A search for Young's modulus among crystals of space group C2/m

Which of 14 crystals of space group C2/m has a Young's modulus of 128.86 GPa, within 9.00 GPa? The Young's modulus is calculated with PET-OMat-S in UPET 0.3.1, one candidate at a time. Earlier calculations already give the volume per atom of each candidate:

<table>
<tr><th>candidate</th><th>volume per atom (Å³)</th></tr>
<tr><td>Ta6CN2</td><td>13.655</td></tr>
<tr><td>Al5Cu4Au</td><td>14.735</td></tr>
<tr><td>NbWSi4</td><td>14.246</td></tr>
<tr><td>V2W3</td><td>15.104</td></tr>
<tr><td>Al2PtRh</td><td>14.748</td></tr>
<tr><td>Ti4ZnAu</td><td>16.831</td></tr>
<tr><td>K4NiPdAs4</td><td>28.299</td></tr>
<tr><td>Ni2AgAu</td><td>14.386</td></tr>
<tr><td>La2AlFeO6</td><td>11.816</td></tr>
<tr><td>MnFe2Co2</td><td>11.548</td></tr>
<tr><td>YScAlN3</td><td>11.647</td></tr>
<tr><td>VReSi4</td><td>12.920</td></tr>
<tr><td>YSc2Al2N5</td><td>11.036</td></tr>
<tr><td>Hf2Nb3C2N3</td><td>11.587</td></tr>
</table>

The choice is guided by a trend seen earlier for crystals of space group C2/m: those with a larger volume per atom tend to have a lower Young's modulus.

1. For the first candidate, Hf2Nb3C2N3, the calculated Young's modulus is 349.33 GPa.
2. That is too high, so a crystal with a larger volume per atom is next: Ti4ZnAu, whose volume per atom is 16.831 Å³. It gives 126.07 GPa.

This crystal fits the target, and the search ends here.